The density of states near the Fermi level of crystals that contain tin: finding a match to a target

Among 12 crystals that contain tin, one with a density of states near the Fermi level of 0.37 states/eV per atom, within 0.02 states/eV per atom, is sought. Candidates are calculated one at a time with PBEsol in Quantum ESPRESSO 7.5. Earlier calculations supply the following values of volume per atom:

| candidate | structure | volume per atom (Å³) |
|---|---|---|
| Si2Ge2SnC | Imm2 | 18.992 |
| AgAuPdSn2 | P3m1 | 20.034 |
| Ba2ScSnO6 | Fm-3m | 14.221 |
| Cu3AuSn4 | P2/m | 19.332 |
| TaSiSn | P3_212 | 17.328 |
| CuPd2Sn | Heusler | 15.114 |
| ZnCu2SnO4 | P-3m1 | 13.033 |
| GeSn5C4 | R3m | 18.091 |
| Ge5Sn2Pb3 | I-4m2 | 30.467 |
| CuAuSn2 | Imm2 | 20.423 |
| LiNi2Sn | Heusler | 12.946 |
| Co2AgSn | F-43m | 14.467 |

Among crystals that contain tin, a larger volume per atom mostly goes with lower values of density of states near the Fermi level, according to earlier results. The search uses this.

For ZnCu2SnO4, the first candidate, the density of states near the Fermi level is 0.59 states/eV per atom. The value is too high, so CuPd2Sn is tried next for its larger volume per atom of 15.114 Å³. It gives 0.38 states/eV per atom. This is the crystal that was looked for, and the search ends.